Target: a film height of 3.265 Å ± 0.005 Å for WSe2 (single layer). Parameter varied: biaxial strain in its plane. Method: PBE, CP2K 2026.2. The available settings are limited to 0, +1, +2 and +4 %, and each run uses one of these.

At 0 % the first result is 3.358 Å.
The first run used an end setting of the range and its result was too high, so only settings on one side remain. The next is +1 %, which gives 3.334 Å.
A straight line through the last two runs reaches the target at about +3.9 %. The nearest available setting is +4 %, which gives 3.266 Å.
The result agrees with the target of 3.265 Å to within the tolerance, so the search is complete after three runs.